This work finds, by PBEsol calculations with VASP 6.6.1, the biaxial strain in the (001) plane for which the in-plane stress of Ti3Cu4 (I4/mmm) equals 2.93 GPa to within 0.50 GPa. Runs are available at -2.4, -1.2, +1.2 and +2.4 % and at no intermediate values.

Starting from -1.2 %, the result is -2.53 GPa. Because more stretching needs more tensile stress, a result that is too low points to +1.2 % as the next setting. This run gives 2.59 GPa. Since this matches the target of 2.93 GPa within the tolerance, no further runs are needed.